Which of 14 crystals that contain carbon has an effective electron mass of 0.66 mₑ, within 0.04 mₑ? The effective electron mass is calculated with PBE in GPAW, one candidate at a time.

Earlier calculations give the band gap for every candidate, as shown in the following table.

```
candidate  structure  band gap (eV)
GeTe4C            Cc           0.32
Si3PbC4         P3m1           0.53
Na2PtC2        P-3m1           0.34
GeSe4C            Cc           1.20
SiCO4          P-6m2           5.64
SiC5N8           I-4           0.88
Si3CO8            C2           5.81
Si6GeC5         P31m           1.50
Si2SnCO8          C2           2.96
TiC2O6          C222           2.70
Ca4SeCI2        C2/m           0.91
HfTiC2           R3m           0.35
Li3LaSeC        P3m1           1.64
TaGaC2           R3m           0.63
```

Earlier results for crystals that contain carbon show that those with a larger band gap mostly have a larger effective electron mass. This trend guides the choice of candidates. We start with HfTiC2, which gives 0.52 mₑ. This lies below the target. With its larger band gap of 0.91 eV, Ca4SeCI2 is calculated next and gives 0.53 mₑ. Below the target, the search moves to a larger band gap and takes Si6GeC5 (1.50 eV). This gives 0.32 mₑ. Against the rule of thumb, the value for Si6GeC5 departs from the target. The band gap is therefore only a partial guide, and the search continues. Being below the target, this calls for a larger band gap. Si2SnCO8, at 2.96 eV, gives 0.68 mₑ. This crystal meets the target of 0.66 mₑ within the tolerance, and the search stops.